From a set of 12 crystals of space group P6_3/mmc, a crystal with a volume per atom of 11.9 Å³, within 0.7 Å³, is to be found by successive r2SCAN calculations with GPAW.

The candidates are listed below together with their known mean atomic masses.

| candidate | mean atomic mass (u) |
|---|---|
| Ti3In | 64.61 |
| WP2 | 81.93 |
| MgAg2Pb | 111.81 |
| V2AlC | 35.22 |
| HgTe | 164.09 |
| SrAl2As2 | 58.29 |
| LiO | 11.47 |
| ScAl3C3 | 23.13 |
| V3Pb | 90.01 |
| Zr2InB | 77.02 |
| Na3P | 24.99 |
| BaIn2P2 | 85.78 |

Candidates are selected on the basis that, for crystals of space group P6_3/mmc, earlier results mostly link a higher mean atomic mass with a larger volume per atom.

HgTe is calculated first and gives 36.1 Å³.

A lower mean atomic mass is sought next because the value is too high, and V2AlC, with a mean atomic mass of 35.22 u, gives 11.9 Å³.

This crystal is therefore the one sought, and the search was ended after two runs.